The aim is to find the shear strain between [010] and [100] at which the mean nearest-neighbour distance of MnCoPd3Pt3 (Pmm2) reaches 2.7018 Å within 0.0040 Å. Each run uses MACE-MPA-0 in MACE. Only the settings 0, +2.25, +4.5 and +6.75 % are available for calculation.

At 0 %, the first run yields 2.7487 Å. At the starting setting, which lies at one end of the range, the value came out too high. All remaining candidates lie on one side of this setting. Of these, +4.5 % was run next. Its result is 2.6991 Å. The target is met within the tolerance. The search ends with this run.